The target is a density of 9.55 g/cm³ (within 0.02 g/cm³) for BaHf2PbO6 (P4/mmm). Calculations with r2SCAN+rVV10 in the unnamed code locate the required pressure. Runs are available at 0, 2.5, 5 and 7.5 GPa and at no intermediate values.

We start at 2.5 GPa and obtain 9.44 g/cm³.
At this stage the result is too low. It is known that pressure raises the density. The search therefore moves to 5 GPa, which yields 9.56 g/cm³.
This value is within the tolerance, and the search stops here after two runs.